Target: an electron affinity of 2.492 eV, within 0.100 eV, among 15 single layers. Each candidate is calculated in turn using HSE06 in Quantum ESPRESSO. The crystal structures had been relaxed beforehand with PBE. Earlier calculations supply the band gap for the candidates, tabulated here.

| candidate | band gap (eV) |
|---|---|
| CdI2 | 3.46 |
| WMoO4 | 1.73 |
| MgI2 | 4.85 |
| MnI2 | 3.46 |
| H3OF | 9.00 |
| CoCl2 | 3.69 |
| AlBN2 | 4.52 |
| MgZnCl4 | 5.89 |
| MgHgCl4 | 3.71 |
| B2PN | 2.81 |
| CrPO4 | 4.26 |
| MgCdCl4 | 5.38 |
| CrCl3 | 3.74 |
| B4PN3 | 3.77 |
| BN | 5.64 |

Earlier results suggest that, within single layers, the electron affinity is mostly smaller where the band gap is larger. This informs the next choice. First comes BN. Its electron affinity is 0.948 eV. Too low, so the search moves to a smaller band gap and takes CrCl3, with 3.74 eV. The result is 4.653 eV. The straight line through the two latest results meets the target at a band gap near 4.85 eV. The next candidate, MgI2 (4.85 eV), returns 2.544 eV. Close enough to 2.492 eV, so this crystal is the one looked for.